The question is which of 11 crystals of space group I-42d has a band gap of 1.32 eV, within 0.09 eV. I calculated candidates one at a time using HSE06 in VASP. Structure relaxation was done earlier with PBEsol, and I kept those structures here. Known mean atomic mass of the candidates:

```
candidate  mean atomic mass (u)
InAlN2                     42.5
SnSe2                      92.2
CuInS2                     60.6
ZnSnSb2                   106.9
GaCuTe2                    97.1
MgGeAs2                    61.7
CdSnAs2                    95.2
LiGaTe2                    83.0
SnS2                       60.9
CuBO2                      26.6
ZnSnAs2                    83.5
```

Earlier results for crystals of space group I-42d show that those with a higher mean atomic mass mostly have a smaller band gap. I used this to guide the choice.

The first candidate is InAlN2, and its band gap comes out as 2.58 eV.

To bring the value down I chose LiGaTe2, with a higher mean atomic mass (83.0 u). It gives 2.52 eV.

Above the target, so I went to a higher mean atomic mass. ZnSnSb2 (106.9 u) gives 0.59 eV.

Drawing a straight line through the last two results points to a mean atomic mass near 97.9 u. I ran GaCuTe2, with 97.1 u, and got 1.28 eV.

GaCuTe2, at 1.28 eV, meets the target.